Using GPAW at the PBE+D3(BJ) level, we search for the pressure at which the volume per atom of CuAuO4 (Amm2) equals 11.093 Å³ within 0.030 Å³. In the present work, only the settings 0, 1, 2 and 4 GPa were accessible to calculation.

At 0 GPa, the first result is 11.281 Å³. The current value is too high. As pressure lowers the volume per atom, the appropriate next setting is 2 GPa, for which the calculation returned 10.944 Å³. A linear estimate based on the last two runs places the target near 1.1 GPa. The closest available setting is 1 GPa, which yields 11.098 Å³. This falls within the tolerance, and the search is accordingly concluded.